At what shear strain between [1-100] and [11-20] does Zr2HfS6 (P-3m1) attain a minimum direct gap of 1.353 eV, to within 0.004 eV? Calculations with rev-vdW-DF2 in VASP are used to answer this. Calculations are available only at the following settings: 0, +0.75, +1.5 and +2.25 %.

Starting at +0.75 %, one obtains 1.412 eV. The value is too high. Since one run alone does not indicate the direction, a further calculation is performed at 0 %. It yields 1.444 eV. A straight line through the last two results reaches the target at about +2.13 %. The nearest available setting, +2.25 %, gives 1.355 eV. This value satisfies the tolerance, and the search therefore ends.